The question here is which biaxial strain in the (0001) plane gives AlBN2 (R3m) a density of 3.383 g/cm³, within 0.010 g/cm³. It is answered by a series of PET-OMat-S calculations in UPET 0.3.1. Calculations are available only at the settings -1.5, 0, +1.5 and +3 %.

The search begins at +1.5 %, where the result is 3.214 g/cm³. At this stage the value was too low. It is known that stretching a crystal usually lowers its density. The search therefore turned to 0 %, and the result was 3.297 g/cm³. A linear estimate from the last two results places the target near -1.6 %. The closest setting that can be used is -1.5 %, and it yields 3.388 g/cm³. The result falls within the tolerance, which ends the search after three runs.